Goal: find one of 12 crystals that contain zirconium with a formation energy of −2.620 eV/atom, within 0.100 eV/atom. Candidates are calculated one by one with PBE in the unnamed code. Earlier calculations give the volume per atom of every candidate. The values are listed below.

```
candidate      structure  volume per atom (Å³)
Zr2HfGeS8           Pmm2                 26.60
ZrWO5                 P1                 14.64
ZrTi2             I4/mmm                 19.33
Sr2ZrTiO6           P4mm                 13.52
ZrHfCN            Pmn2_1                 12.42
Zr2SnC          P6_3/mmc                 18.16
Zr3TiAl3Ga            Pm                 18.47
Zr4Pd3PtSiGe3         Pm                 17.19
Zr2HfO6             Immm                 11.12
ZrSi3O8             P2/m                  9.23
Zr2HfTiSe8         P-4m2                 23.54
Sr2ZrSnO6           I4/m                 13.93
```

For crystals that contain zirconium, earlier results link the two properties. Those with a larger volume per atom mostly have a higher formation energy. The next candidate is chosen on this basis.

First candidate: ZrHfCN. Result: −1.200 eV/atom. Too high. We pick a candidate with a smaller volume per atom, ZrSi3O8 (9.23 Å³). The result is −2.640 eV/atom. This crystal meets the target of −2.620 eV/atom. The search ends here.